Target: a volume per atom of 10.445 Å³ (within 0.006 Å³) for AlN (wurtzite). The strain along [11-20] under uniaxial stress is varied and each setting is calculated with PET-MAD-S 1.6 in UPET 0.3.1. Calculations are available only at -0.75, 0, +0.75 and +1.5 %.

A first calculation at 0 % yields 10.405 Å³.
The current result is too low, and stretching a crystal usually gives it more volume. The search therefore moves to +0.75 %. This gives 10.448 Å³.
This is within the tolerance of the target, and the search ends after two runs.